### Sifting through crystals of space group P3m1 for a given minimum optical phonon frequency

Which of 9 crystals of space group P3m1 has a minimum optical phonon frequency of 52.7 cm⁻¹, within 2.0 cm⁻¹? Calculations with r2SCAN+D3(BJ)-ATM in the unnamed plane-wave code, one candidate at a time, can find out. For every candidate, the mean atomic mass is known in advance, as follows.

```
candidate   mean atomic mass (u)
Al3AsP2                       36
Cd4SeS3                       78
MgZn3S4                       44
MgZn3Se4                      67
Al2InP2N                      41
Al4Se3S                       47
Ga3InTeSe3                    86
GaAlSb2                       85
WMoSeS3                       76
```

A useful pattern holds for crystals of space group P3m1 in earlier results: a higher mean atomic mass mostly comes with a lower minimum optical phonon frequency. The search starts with Al4Se3S, which gives 20.8 cm⁻¹. Since the value is below the target, Al3AsP2 follows, its mean atomic mass of 36 u being lower. It returns 83.1 cm⁻¹. The last two points suggest, along a straight line, a mean atomic mass near 41 u. Among those left, Al2InP2N is closest at 41 u, and its result is 65.4 cm⁻¹. Joining the last two results with a straight line points to a mean atomic mass of roughly 45 u. That makes MgZn3S4, with 44 u, the next choice. It returns 51.9 cm⁻¹. That matches the target of 52.7 cm⁻¹, so this crystal is the one sought.